## Screening of crystals of space group R3m for a target minimum direct gap

Among 14 crystals of space group R3m, a crystal with a minimum direct gap of 1.2 eV, within 0.1 eV, was sought. The minimum direct gap was calculated for one candidate at a time with HSE06 in VASP. All crystal structures were relaxed beforehand with PBEsol.

The candidates and their known values of mean atomic mass are given in the table below.

```
candidate   mean atomic mass (u)
SnPb4TeS4                  120.3
Al5As4N                     44.9
Zn3Cd2SeS4                  62.8
AlInSbP                     73.6
GaInSbAs                    95.3
ScInN2                      46.9
YZnGaO4                     41.1
PbTiO3                      60.6
Al8Sb3AsP4                  48.7
Cd5TeS4                     81.8
Hf4SeS7                     84.8
LiAlS2                      24.5
TiSi2N4                     22.9
CuAuI2                     128.6
```

Within crystals of space group R3m, earlier results link a higher mean atomic mass to a smaller minimum direct gap in most cases. The candidates were chosen on this basis.

The calculation for Zn3Cd2SeS4, taken first, yields 2.4 eV. Since the value exceeds the target, GaInSbAs was taken next because of its higher mean atomic mass of 95.3 u. The result is 0.6 eV. A straight line through the last two points reaches the target at a mean atomic mass of about 84.5 u. Among the candidates not yet calculated, Hf4SeS7 (84.8 u) is closest and yields 1.1 eV. With this result within the tolerance, the search is complete. It required three runs.